The task was to find the biaxial strain in the (0001) plane at which the volume per atom of GaAlP2 (P3m1) reached 20.472 Å³, within 0.060 Å³. This was answered with calculations using PBEsol+D3 in SIESTA 5.4.2. Runs were limited to -2, -1, 0, +1 and +2 %, and the answer was sought among these settings only.

At 0 %, the first calculation gave 20.292 Å³. The result was too low, and it is known that stretching a crystal usually gives it more volume. The search therefore moved to +1 %, which gave 20.611 Å³. The target of 20.472 Å³ lay between the results for 0 % and +1 %, but neither came within the tolerance. The closest was +1 %, with 20.611 Å³. A straight line between the two results reached the target at about +0.6 %.